The aim is to find the strain along [001] under uniaxial stress at which the volume per atom of GaIn3Te2Se2 (F222) reaches 28.243 Å³, to within 0.030 Å³. This is answered with WC calculations in SIESTA. It should be borne in mind that the workflow permits runs at -2, -1, 0, +1 and +2 % alone.

A first calculation at 0 % returns 28.445 Å³. It is known that stretching a crystal usually gives it more volume. With the present value too high, the search therefore moves to -1 %, which returns 28.263 Å³. The result is within tolerance, which concludes the search.